**Finding the right biaxial strain in the (100) plane for the volume per atom of SiO2 (rutile)**

Which biaxial strain in the (100) plane puts the volume per atom of SiO2 (rutile) at 7.989 Å³, allowing 0.009 Å³ either way? Runs with PBE in SIESTA provide the answer. The calculations could be run only at -1, -0.5, 0, +0.5 and +1 %.

A first run at 0 % returns 8.076 Å³.

A known effect guides the next step: stretching a crystal usually gives it more volume. The value so far is too high. So the search moves to -1 %. That run gives 7.988 Å³.

That is within the tolerance, so the search ends here.